For Sn (I4_1/amd), the biaxial strain in the (001) plane is sought at which the maximum zone-centre phonon frequency without LO shift equals 138.7 cm⁻¹, with a tolerance of 1.0 cm⁻¹. The values are obtained from calculations with PET-OMAD-S in UPET 0.3.1. The set of permitted settings comprises -2.4, -1.6, -0.8 and 0 % and nothing beyond these.

The search begins at 0 %, where the result is 130.1 cm⁻¹. At the limit of the range the value obtained was lower than required. The search therefore moves inward to −1.6 %, for which the calculation gives 142.2 cm⁻¹.

The last two runs, joined by a straight line, indicate the target at roughly −1.14 %. The closest setting that can be used is −0.8 %, where the result is 136.2 cm⁻¹. The settings −1.6 % and −0.8 % are adjacent among those available, and the target of 138.7 cm⁻¹ lies between their results, yet neither result falls within the tolerance. The closer of the two is −0.8 %, with 136.2 cm⁻¹. Linear interpolation between the two results places the target at about −1.13 %.

All of the runs are collected below, in the sequence in which they were made.

\begin{tabular}{lr}
\hline
strain (\%) & max. phonon at Γ, no LO shift (cm⁻¹) \\
\hline
0 & 130.1 \\
-1.6 & 142.2 \\
-0.8 & 136.2 \\
\hline
\end{tabular}